Which of 10 crystals of three elements has a density of states at the Fermi level of 0.51 states/eV per atom, within 0.02 states/eV per atom? Candidates are calculated one at a time with LDA in Quantum ESPRESSO 7.5.

For each candidate, the mean nearest-neighbour distance has been calculated before. These values are summarised in the table that follows.

| candidate | mean nearest-neighbour distance (Å) |
|---|---|
| NiPtSi (half-Heusler) | 2.383 |
| Ag2Au3Pt (P4mm) | 2.804 |
| ZrNbN2 (P3m1) | 2.023 |
| TiNbO4 (P-4m2) | 1.954 |
| NiPdSi (half-Heusler) | 2.374 |
| AgAuSn2 (Imm2) | 2.760 |
| CuAuSn2 (Imm2) | 2.610 |
| CoAuSn2 (Imm2) | 2.576 |
| NiIrSi (half-Heusler) | 2.361 |
| CoNiSi (half-Heusler) | 2.268 |

The choice of candidates is guided by earlier results for crystals of three elements. In these, the density of states at the Fermi level is mostly lower when the mean nearest-neighbour distance is larger. The first candidate is Ag2Au3Pt, with a density of states at the Fermi level of 0.35 states/eV per atom. The value lies below the target. The next choice is AgAuSn2, with a smaller mean nearest-neighbour distance of 2.760 Å. It gives 0.33 states/eV per atom. The value for AgAuSn2 went the wrong way. This shows that the mean nearest-neighbour distance is not the only factor. Since the value is too low, CuAuSn2 is taken next for its smaller mean nearest-neighbour distance of 2.610 Å. The result is 0.29 states/eV per atom. Against expectation, the result for CuAuSn2 is further from the target. The mean nearest-neighbour distance gives only a rough guide. Since the value is too low, NiPtSi is taken next for its smaller mean nearest-neighbour distance of 2.383 Å. The result is 0.57 states/eV per atom. This result is too high, so the next candidate should have a larger mean nearest-neighbour distance. It is CoAuSn2, with a mean nearest-neighbour distance of 2.576 Å, and gives 0.52 states/eV per atom. This value is within the tolerance. The search ends with this crystal, after five runs.